Using PBE in VASP, we searched for the strain along [0001] under uniaxial stress that brings the volume per atom of Ga5AsP2N2 (R3m) to 17.45 Å³, with a tolerance of 0.02 Å³. Only the settings -2, -1, 0, +1 and +2 % were available for runs, and no values between them have been computed.

The first run, at 0 %, gave 17.66 Å³.

The value obtained so far was too high, and since stretching a crystal usually gives it more volume, the search moved to -2 %, which gave 17.46 Å³. The result matches the target of 17.45 Å³ within the tolerance, and with two runs made the search was finished.